Identification of a crystal with a target density of states at the Fermi level among crystals of three elements

Which of the 9 crystals of three elements has a density of states at the Fermi level of 0.99 states/eV per atom? A result within 0.03 states/eV per atom is accepted, and the density of states at the Fermi level is obtained for each candidate separately from rev-vdW-DF2 calculations in VASP.

Below, each candidate is listed together with its known mean atomic mass.

| candidate | mean atomic mass (u) |
|---|---|
| TiSiSe2 (Pmm2) | 58 |
| CdGeS2 (I4/mcm) | 62 |
| CdGeSe2 (I4/mcm) | 86 |
| TiSiS2 (Pmm2) | 35 |
| WAsI (P-6m2) | 129 |
| WPI (P-6m2) | 114 |
| BiVO4 (P-4m2) | 54 |
| WBiI (P-6m2) | 173 |
| WSbI (P-6m2) | 144 |

For crystals of three elements, earlier results indicate that the density of states at the Fermi level is mostly higher where the mean atomic mass is higher. This trend is used in choosing the next candidate.

The search is begun with TiSiSe2, for which 0.20 states/eV per atom is obtained.

As the result is too low, WBiI is taken next, its mean atomic mass of 173 u being higher. The calculation gives 0.97 states/eV per atom.

This crystal is therefore the one sought, and the search is ended.